### Finding a crystal with a wanted formation energy among crystals that contain tantalum

Which of 11 crystals that contain tantalum has a formation energy of 0.2720 eV/atom, within 0.0600 eV/atom? To find out, I calculated the formation energy of the candidates one at a time with PBEsol in the unnamed plane-wave code. The following table gives the volume per atom of the candidates, taken from earlier calculations.

| candidate | structure | volume per atom (Å³) |
|---|---|---|
| TiTaMoP3 | P3m1 | 14.8 |
| LaTa3O9 | Pnma | 12.1 |
| TaNb3 | P4/mmm | 17.6 |
| TaCuW2 | F-43m | 15.3 |
| HfTa2NbC4 | C2/m | 11.2 |
| TiTaSi2 | Pmmm | 14.8 |
| TaNbVN3 | P-6 | 10.5 |
| TiTaAl2 | I4/mmm | 16.0 |
| TaGe | I-4m2 | 17.5 |
| TaSiSb | P4/nmm | 17.9 |
| Ta2WCN2 | P3m1 | 10.6 |

Earlier results for crystals that contain tantalum show that those with a larger volume per atom mostly have a higher formation energy. I used this to guide the choice of candidates. For TiTaSi2, the first candidate, the result was -0.4656 eV/atom. As the value was too low, I moved to TaGe, whose volume per atom of 17.5 Å³ is larger. It gave 0.2377 eV/atom. This is the crystal I was looking for, so the search ends here.